The question here is which of 8 crystals that contain sulfur has an onset of strong absorption of 2.4 eV, within 0.1 eV. We calculate the onset of strong absorption for one candidate at a time with TASK in VASP. Before these calculations, all structures were relaxed with r2SCAN. Here is the band gap of each candidate, taken from earlier calculations.

| candidate | structure | band gap (eV) |
|---|---|---|
| ZnCu2GeS4 | I-4 | 1.4 |
| CuSiAsS | R3m | 0.7 |
| Cu2HgGeS4 | I-42m | 0.7 |
| LaSO | Cmce | 2.3 |
| Ga2S3 | Cc | 3.2 |
| In2S3 | Cc | 3.0 |
| Mg2Zn3TeS4 | R3m | 1.7 |
| CuSiBiS | R3m | 0.7 |

The choice is guided by a trend seen in earlier results for crystals that contain sulfur: the ones with a larger band gap mostly have a higher onset of strong absorption.

The first candidate is In2S3, and its onset of strong absorption comes out as 3.8 eV. To bring the value down, we choose a crystal with a smaller band gap, namely Mg2Zn3TeS4 (1.7 eV). The result is 4.7 eV. The result for Mg2Zn3TeS4 went the wrong way, so the band gap alone does not decide it. We continue with the search. To bring the value down, we choose a crystal with a smaller band gap, namely CuSiAsS (0.7 eV). The result is 2.4 eV. This is close enough to the target of 2.4 eV, so the search ends with this crystal after three runs.